In this section I try to find which of 10 crystals of three elements has a density of 6.00 g/cm³ to within 0.20 g/cm³, calculating the density of one candidate after another with PBE in Quantum ESPRESSO. The table below lists the known mean atomic mass of all the candidates.

```
candidate  structure  mean atomic mass (u)
CdNiSe2          R3m                  82.3
Al2NiPt       Pmn2_1                  76.9
LiRhO2          R-3m                  35.5
VW4Si10       I4/mmm                  71.1
CuAgS2        P2_1/c                  58.9
TaMoN2          Pnnm                  76.2
HfGeO4         I-4m2                  52.5
CdNiS2           R3m                  58.8
InB3N4         P-6m2                  25.4
Al2SbP         P-4m2                  51.7
```

Among crystals of three elements, previous results suggest that when the mean atomic mass is higher, the density is mostly higher too, so this relation was used to select candidates.

1. Starting with TaMoN2, the density comes out as 12.07 g/cm³.
2. Since the result is too high, I chose a crystal with a lower mean atomic mass next, namely LiRhO2 (35.5 u), and it gives 6.06 g/cm³.

This meets the target of 6.00 g/cm³ within the tolerance, so the search ends with this crystal after two runs.